I look among 11 crystals of space group Cmcm for one with a maximum zone-centre phonon frequency without LO shift of 172.32 cm⁻¹ within 30.00 cm⁻¹, calculating each candidate in turn with PET-OMat-S in UPET 0.3.1.

From earlier calculations, I already have the mean nearest-neighbour distance for every candidate:

```json
[
  {"candidate": "CoRh", "mean nearest-neighbour distance (Å)": 2.4533},
  {"candidate": "Na9Ga4", "mean nearest-neighbour distance (Å)": 2.9745},
  {"candidate": "Ge3Sn", "mean nearest-neighbour distance (Å)": 2.5371},
  {"candidate": "Na2SO4", "mean nearest-neighbour distance (Å)": 1.7424},
  {"candidate": "TaCoCu", "mean nearest-neighbour distance (Å)": 2.5135},
  {"candidate": "CoRu", "mean nearest-neighbour distance (Å)": 2.4190},
  {"candidate": "ScRe2SiC", "mean nearest-neighbour distance (Å)": 2.1792},
  {"candidate": "CoSO4", "mean nearest-neighbour distance (Å)": 1.5788},
  {"candidate": "ZrV2C", "mean nearest-neighbour distance (Å)": 2.2803},
  {"candidate": "Si", "mean nearest-neighbour distance (Å)": 2.3533},
  {"candidate": "Co6Rh", "mean nearest-neighbour distance (Å)": 2.3561}
]
```

Earlier results for crystals of space group Cmcm show that those with a larger mean nearest-neighbour distance mostly have a lower maximum zone-centre phonon frequency without LO shift. I used this to choose among the candidates.

The first candidate is CoRh, with a maximum zone-centre phonon frequency without LO shift of 289.12 cm⁻¹. To bring the value down, I pick Ge3Sn, with a larger mean nearest-neighbour distance (2.5371 Å), and get 256.42 cm⁻¹. The result is too high. I move to a larger mean nearest-neighbour distance and try Na9Ga4 (2.9745 Å), which gives 186.84 cm⁻¹. It matches the target of 172.32 cm⁻¹, so the search ends with this crystal.